## Search over share of Sb replaced by As for the lattice parameter c of ScSbTeSe2 (R3m)

The aim was a lattice parameter c of 28.6141 Å for ScSbTeSe2 (R3m), with a tolerance of 0.0400 Å, reached by varying the share of Sb replaced by As. All runs were done in VASP 6.6.1 at the r2SCAN+D3(BJ) level. Runs were available for 0, 25, 50, 75 and 100 %, and only for these.

The run at 25 % came first and yielded 29.0392 Å. The value was above the target. With one run only the direction was unknown, so 0 % was tried next, giving 29.1933 Å. A straight line through the last two runs reached the target at about 94 %. The nearest available setting was 100 %, which gave 28.4450 Å. A linear estimate from the last two runs put the target at about 77 %. The run was made at 75 %, the closest setting available, and gave 28.6336 Å. This lay close enough to 28.6141 Å, and the search was ended after four runs.